Searching crystals of space group Cmmm for a chosen Debye temperature

This search goes through 11 crystals of space group Cmmm to find one whose Debye temperature is 307.09 K, within 9.00 K. Candidates are run one at a time with PBEsol in GPAW.

To guide the choice, here is the mean atomic mass of every candidate, known before the search.

| candidate | mean atomic mass (u) |
|---|---|
| Al3Pd5 | 76.6 |
| MgCdF4 | 35.5 |
| TiMo3 | 83.9 |
| Ti2AlGa | 48.1 |
| Hf2GeSnO8 | 56.4 |
| Al7Ru | 36.2 |
| SnPb3Te4 | 156.3 |
| LuYOs4Si4 | 113.7 |
| Y2PF3 | 44.3 |
| AgPd3 | 106.8 |
| SiGeSn2O8 | 38.8 |

The search is guided by a trend seen in earlier results for crystals of space group Cmmm. Those with a higher mean atomic mass mostly have a lower Debye temperature.

We start with MgCdF4, which gives 364.76 K. That is too high, so the next candidate has a higher mean atomic mass: Hf2GeSnO8, with 56.4 u. It gives 531.38 K. Against the rule of thumb, Hf2GeSnO8 takes us further from the target. Clearly other factors matter besides the mean atomic mass, so the search continues. Since the value is too high, we pick AgPd3, whose mean atomic mass is higher at 106.8 u. The calculation gives 303.19 K. This crystal therefore meets the target of 307.09 K, and the search is complete after three runs.